## Finding the biaxial strain in its plane at which SnS2 (single layer) reaches a target maximum zone-centre phonon frequency without LO shift

The aim of this search is to find the biaxial strain in its plane at which the maximum zone-centre phonon frequency without LO shift of SnS2 (single layer) reaches 380.23 cm⁻¹, within 2.00 cm⁻¹. Each setting is checked by a calculation with r2SCAN in VASP. No runs can be made between the listed settings, which are -2.4, -1.2, 0, +1.2 and +2.4 %.

At −1.2 %, the starting point, the result is 370.34 cm⁻¹.
The value lies below the target. Since one run alone does not reveal the direction, a second run is made at +1.2 %, which gives 353.02 cm⁻¹.
From the last two points, a linear estimate places the target at roughly −2.6 %. The run at −2.4 %, the closest setting on offer, returns 379.16 cm⁻¹.
The result is within the tolerance, so the workflow accepts it and stops the search.